I sought, among 8 crystals that contain hafnium, a crystal with a shear modulus of 123 GPa within 3 GPa. The shear modulus was computed with PET-OMat-S in UPET, one candidate at a time. Earlier calculations provide the volume per atom of every candidate, and I collect them here.

```json
[
  {"candidate": "Hf2Ti5N7 (C2/m)", "volume per atom (Å³)": 10.291},
  {"candidate": "ZrHfGa6 (I4mm)", "volume per atom (Å³)": 17.436},
  {"candidate": "Hf2VN3 (P2_1/m)", "volume per atom (Å³)": 10.882},
  {"candidate": "Hf4ZnSn (C2/m)", "volume per atom (Å³)": 20.953},
  {"candidate": "HfTiCo4Si4 (Cmmm)", "volume per atom (Å³)": 13.126},
  {"candidate": "Hf2TiTaN4 (Cmmm)", "volume per atom (Å³)": 10.974},
  {"candidate": "Hf2TiRuN4 (Pmmm)", "volume per atom (Å³)": 10.807},
  {"candidate": "ZrHfSn (P-62m)", "volume per atom (Å³)": 22.785}
]
```

Earlier results for crystals that contain hafnium show that those with a larger volume per atom mostly have a lower shear modulus. I use this to guide the choice of the next candidate.

I began with Hf4ZnSn, for which the shear modulus comes out as 48 GPa. This is too low, so I turned to a crystal with a smaller volume per atom: Hf2TiTaN4, whose volume per atom is 10.974 Å³. It gives 124 GPa. The calculation for Hf2TiTaN4 gives 124 GPa, which satisfies the target. I needed two runs in all.